For GaSb (zinc blende), the question is which isotropic strain brings the volume per atom to 29.58 Å³, within 0.02 Å³. This is answered by calculations with r2SCAN in the unnamed code. Runs are limited to -5.43, -4.05, -2.96, -2.08, -1.57, 0, +0.79 and +0.85 %, and no intermediate settings are available.

At 0 %, the starting point, the result is 28.83 Å³. Physically, a stretched lattice has more volume per atom. As the value so far is too low, the next run was made with +0.85 %, which yields 29.57 Å³. With this, the target of 29.58 Å³ is met within the tolerance, and the search stops here.